This section follows a search for the share of Mg replaced by Nb at which the maximum gap near the Fermi level of MgO (rock salt) equals 4.262 eV within 0.040 eV, using PBEsol in CP2K 2026.2. The crystal structures used here had been relaxed beforehand with HSE06. Runs exist for 0, 3.7, 6.25 and 12.5 % and for no other settings, so the question has to be answered on this grid.

The search begins at 0 %, where the value is 4.527 eV. Since the first run, made at the end of the range, gave a value that was too high, every setting that could lower it lies on the same side. We take 6.25 % next and find 4.325 eV.

We continue in the same direction to 12.5 %, since the last step did not go far enough, and obtain 4.149 eV. No setting meets the tolerance. The target of 4.262 eV falls between the results for the neighbouring settings 6.25 % and 12.5 %, and there is no setting between these two to try. Of the two, 6.25 % comes closer, giving 4.325 eV. Interpolating linearly, we would expect the target near 8.5 %.